Here is our question. Which of 14 films that contain selenium has an ionisation energy of 6.069 eV, within 0.060 eV? We calculate the ionisation energy for one candidate at a time, using LDA in GPAW. The crystal structures were relaxed before these calculations. This was done with another method, PBE.

For each candidate, the band gap has been calculated before. These values are collected below.

```
candidate         crystal structure                     film  band gap (eV)
SnPbSeS(11-20)                  R3m                    8.5 Å           0.97
Ge2Sn2Te3Se(010)                 Cm                   10.8 Å           0.59
Zn2CdSe2S(010)                   Cm                    8.1 Å           1.64
SiSe2(110)                    I-42d                   10.6 Å           1.88
Cd2HgSeS2(11-20)               P3m1                    6.4 Å           1.20
InCuSe2(110)                  I-42d                    4.2 Å           1.18
Cd3TeSeS(010)                    Cm                    8.8 Å           1.28
Cd2SeS(11-20)                     –   8 Å, Se at the surface           1.65
Pb2TeSe(11-20)                 R-3m                    9.0 Å           1.00
Si5Se2S8(110)                     –  10 Å, Se at the surface           2.03
Pb2SeS(110)                    P4mm                   18.4 Å           0.87
BeSe(11-20)                       –  11 Å, Se at the surface           4.16
Al2SeS(100)                  Pmn2_1                    3.7 Å           2.12
Ge3TeSeS(010)                    Cm                    6.0 Å           0.93
```

Here is a useful pattern from earlier results. Among films that contain selenium, the ionisation energy is mostly higher when the band gap is larger. This guides the search. Our first choice is Cd2SeS(11-20). For it we obtain 6.207 eV. The value lies above the target. The next candidate should have a smaller band gap. Cd3TeSeS(010) has 1.28 eV, and it gives 5.873 eV. A straight line through the last two results puts the target at a band gap of about 1.50 eV. Of the remaining candidates, Zn2CdSe2S(010) comes nearest (1.64 eV), and it gives 6.062 eV. This crystal is the one we wanted. The search ends after three runs.